**Identification of a crystal with a target mean nearest-neighbour distance among crystals that contain rhodium**

The question to be answered is which of 12 crystals that contain rhodium has a mean nearest-neighbour distance of 2.05 Å, within 0.01 Å. The mean nearest-neighbour distance is calculated for one candidate at a time with PBEsol in VASP 6.6.1.

The search is guided by the mean atomic mass, which is known for each candidate and given in the table below.

```
candidate,mean atomic mass (u)
RhTe (NiAs type),115
Al3NiRhIr (P4mm),72
Rh3Ru7 (P-6m2),102
Mn2CoRh (Heusler),68
Co4Rh (R-3m),68
NdRh2Si2 (I4/mmm),81
LiZn2Rh (Heusler),60
Li4TaRh3O8 (R-3m),40
AlRhRu (Pmmm),77
PdRh3 (Imm2),104
AlRh2W (P4/mmm),104
Al4Co2RhRu (Pmm2),54
```

The selection is guided by earlier results for crystals that contain rhodium, in which a higher mean atomic mass mostly accompanies a larger mean nearest-neighbour distance.

The first candidate is Co4Rh, and its mean nearest-neighbour distance is found to be 2.45 Å.

The value lies above the target. A candidate with a lower mean atomic mass is therefore needed, and Li4TaRh3O8, with 40 u, is calculated, giving 2.05 Å.

This crystal meets the target within the tolerance, and no further candidates are examined after two runs.